The search covers 10 crystals of 5 elements. The goal is a shear modulus of 42.0 GPa, within 4.0 GPa. One by one, candidates get a PBEsol calculation in the unnamed plane-wave code. Past calculations have worked out the formation energy for each of these crystals. The table below collects them.

```
candidate,structure,formation energy (eV/atom)
AlGaIn2Sb3As,Cm,-0.13
Al4GaInAs2P4,C2,-0.44
AlGaInB5N8,Pm,-0.60
Sn2Pb2TeSe2S,P4/mmm,-0.43
LaYSiGeO7,P1,-2.95
MgHf4ZnI2N6,I4/mmm,-1.21
CdCu2SnSe2S2,Fmm2,-0.39
Ag2HgGeSe2S2,Fmm2,-0.20
Mg2GeSnAs2P2,C2,-0.27
Sc4AlGa2InN8,P2/m,-1.12
```

Earlier results give a useful hint, at least for crystals of 5 elements. The formation energies and shear moduli mostly move in opposite directions. So a candidate with a higher formation energy likely has a lower shear modulus.

For AlGaInB5N8, the first candidate, the shear modulus is 113.0 GPa. That is too high. So the next crystal should have a higher formation energy. We pick AlGaIn2Sb3As, with −0.13 eV/atom. It gives 26.0 GPa. Draw a straight line through the last two points. It reaches the target at a formation energy of roughly −0.22 eV/atom. Ag2HgGeSe2S2, at −0.20 eV/atom, is the closest match left. It gives 15.8 GPa. This goes the wrong way. Ag2HgGeSe2S2 did not follow the trend, which shows that the formation energy alone does not decide. We continue. To bring the value up, we need a lower formation energy. Al4GaInAs2P4 has −0.44 eV/atom and gives 41.4 GPa. That is close enough to 42.0 GPa. The search among the crystals ends here.